The task is to find the biaxial strain in its plane at which the mean nearest-neighbour distance of WTeSe (single layer) reaches 2.6362 Å, within 0.0010 Å. Calculations with PBE in Quantum ESPRESSO answer it. Only 0, +1, +2 and +3 % can be used. Other settings are not available for runs.

First run: at 0 %, the value is 2.6222 Å. So far the result is too low. Since stretching a crystal usually moves its atoms apart, the search moves to +1 %. That run gives 2.6288 Å. A straight line through the last two runs reaches the target at about +2.1 %. The nearest available setting is +2 %. It gives 2.6359 Å. This lies within the tolerance. The search took three runs.